The shear modulus of 9 crystals of space group Pm is calculated one by one with MACE-MPA-0+D3(BJ) (MACE) until one reaches 23 GPa within 1 GPa.

Mean nearest-neighbour distance for each candidate, from earlier calculations:

| candidate | mean nearest-neighbour distance (Å) |
|---|---|
| Cd2Bi2BrClO4 | 2.2810 |
| LiInBiSb7Te14 | 2.9968 |
| Zn5Hg3O8 | 2.0357 |
| Cs3RbAs4O8 | 2.0739 |
| Ta3SbO10 | 1.9433 |
| PtSn3Se3S5 | 2.5399 |
| Ga4Te2SeS | 2.4632 |
| Sb4Te2SeS3 | 2.6583 |
| Zn3BeCd4Se8 | 2.4501 |

Previous results for crystals of space group Pm: larger mean nearest-neighbour distance, mostly lower shear modulus. Used to order the candidates.

Began with Cd2Bi2BrClO4, which gives 20 GPa. Below target, so smaller mean nearest-neighbour distance next: Cs3RbAs4O8, mean nearest-neighbour distance 2.0739 Å, gives 8 GPa. Against the heuristic: Cs3RbAs4O8 is further from the target. Mean nearest-neighbour distance is not all that counts. Continuing. To bring the result up, Ta3SbO10 is calculated next, with a smaller mean nearest-neighbour distance of 1.9433 Å. It gives 78 GPa. Linear estimate: mean nearest-neighbour distance about 2.0459 Å. Closest remaining candidate Zn5Hg3O8 (2.0357 Å): 23 GPa. Accepted as the crystal looked for. Total: four runs.